**Selecting from films with (11-20) faces by electron affinity**

Among 13 films with (11-20) faces, we seek one with an electron affinity of 1.41 eV ± 0.10 eV, computing candidates in turn with revTPSS using VASP. All crystal structures had been relaxed with PBE prior to these calculations.

Previously calculated band gaps of the candidates are given below.

| candidate | crystal structure | film | band gap (eV) |
|---|---|---|---|
| InN(11-20) | wurtzite | 9.0 Å | 0.37 |
| Si5Ge(11-20) | P3m1 | 7.8 Å, H-capped | 1.23 |
| LaCuO2(11-20) | – | 8 Å, La at the surface | 2.20 |
| InAlSb2(11-20) | R3m | 6.8 Å | 0.17 |
| ZnHg4Se5(11-20) | R3m | 4.4 Å | 1.42 |
| MgSnN2(11-20) | P3m1 | 8.6 Å | 0.27 |
| SnPbTeS(11-20) | R3m | 8.8 Å | 1.02 |
| Ba2SO(11-20) | P3m1 | 9.2 Å | 2.41 |
| Al4SbAs2P(11-20) | R3m | 10.2 Å | 0.51 |
| CaMg2Bi2(11-20) | – | 10 Å, Bi at the surface | 0.77 |
| SiGe(11-20) | P-3m1 | 11.9 Å, H-capped | 0.97 |
| Cd2SeS(11-20) | P3m1 | 8.6 Å | 1.85 |
| Al3In2N5(11-20) | – | 8 Å, In at the surface | 0.91 |

Among films with (11-20) faces, a larger band gap has mostly gone with a smaller electron affinity in earlier results, and this guides the search.

The first candidate, InN(11-20), gives 4.89 eV. This is too high, so a crystal with a larger band gap follows: Ba2SO(11-20) (2.41 eV), giving 1.47 eV. This crystal fulfils the requirement, and the search is complete after two runs.